Finding a set change in volume per atom among point defects in crystals that contain phosphorus

This search covers 10 point defects in crystals that contain phosphorus. The target change in volume per atom is 1.972 %, within 0.200 %. Candidates are calculated one after the other with PBEsol in the unnamed code.

Earlier calculations give the distance to the site's neighbours of each candidate. The table lists them.

```
candidate,crystal structure,defect,mean distance to neighbours (Å)
Ga5In2P7,Imm2,"Hf-doped, cell of 28 atoms",2.48
Al4Ga3AsP6,R3m,"Pb-doped, cell of 42 atoms",2.66
Al2SbP,P-4m2,"Si-doped, cell of 32 atoms",2.42
RuPSe,P2_1/c,8.33% Te,2.53
GaIn4P5,R3m,"Zn-doped, cell of 30 atoms",2.36
Al2InP3,P3m1,"Pb-doped, −2.4% biaxial strain in the (0001) plane, cell of 24 atoms",2.62
Na2PS3,C2/m,"Ba-doped, cell of 36 atoms",3.05
LaNi2P2,I4/mmm,25% S,2.42
Al5SbAs3P,R3m,"Sn-doped, cell of 40 atoms",2.58
WP,WC type,"B-doped, cell of 36 atoms",2.37
```

Guide for the search: in earlier results for point defects in crystals that contain phosphorus, the change in volume per atom is mostly larger where the distance to the site's neighbours is larger. Start with Hf-doped Ga5In2P7. The run gives −0.085 %. Below the target. Next candidate: Pb-doped Al4Ga3AsP6, with a larger distance to the site's neighbours of 2.66 Å. Result: 1.987 %. This is the crystal we were looking for. No further candidate is needed.